Goal for MnFeNi2 (Pmmm): find the biaxial strain in the (100) plane that gives a density of states near the Fermi level of 0.94 states/eV per atom, to within 0.01 states/eV per atom. Runs are done in VASP 6.6.1 at the PBE level. The available settings are -2, -1, 0, +1 and +2 %, and no others can be run.

Beginning with 0 %, the value comes out at 0.86 states/eV per atom. The value is below the target. To learn the direction, +1 % is tried next and gives 0.84 states/eV per atom.

The last step went the wrong way. On the other side, at -1 %, the value is 0.89 states/eV per atom. Drawing a straight line through the two latest results points to roughly -3.0 %. At -2 %, the nearest setting, the value is 0.94 states/eV per atom. Close enough to 0.94 states/eV per atom. Stopped after four runs.

In the order they were carried out, the runs were as follows.

```
strain (%)  DOS within 0.2 eV of the Fermi level (states/eV per atom)
0                                                                0.86
1                                                                0.84
-1                                                               0.89
-2                                                               0.94
```